Matching a target band gap within a set of crystals of four elements

Here the aim was a band gap of 2.155 eV, within 0.100 eV, among 16 crystals of four elements. Each candidate was calculated in turn at the r2SCAN level in VASP 6.6.1. The crystal structures used here had previously been relaxed with PBEsol.

Each candidate's mean atomic mass, known in advance, appears in the table below.

```
candidate             mean atomic mass (u)
Ba2ZrSnSe6 (P4/mmm)                   95.8
YScAl2O6 (P4/mmm)                     28.4
Zn3CdTe2S2 (Amm2)                     78.5
BaMo2Se2O11 (Cmc2_1)                  41.4
MnFe2Co3Ni2 (Pmmm)                    57.6
Al3GaIn8P12 (P1)                      60.0
Ba2NiWS6 (Fm-3m)                      71.0
Cd2HgSe2S (Imm2)                     102.6
K4NbBiCl12 (R-3m)                     49.1
SrTaNO2 (I4/mcm)                      62.9
Ba2NbFeO6 (I4/mmm)                    51.9
Pd3PtSi2Ge2 (Pm)                      89.5
Al2Ga2PN3 (Pm)                        33.3
ZrZnCu2Se4 (I-42m)                    74.9
CeFePO (P4/nmm)                       60.7
SiGeN2O (Cm)                          28.9
```

Guided by earlier results for crystals of four elements, candidates were chosen on the basis that a higher mean atomic mass mostly goes with a smaller band gap among them. Starting with Pd3PtSi2Ge2, we obtain a band gap of 0.000 eV. Next, K4NbBiCl12 was chosen for its lower mean atomic mass of 49.1 u, since the previous value was too low. It yields 0.798 eV. Being too low, the value calls for a lower mean atomic mass. For YScAl2O6, with 28.4 u, the result is 2.206 eV. Accordingly, this is the crystal being sought, found after three runs.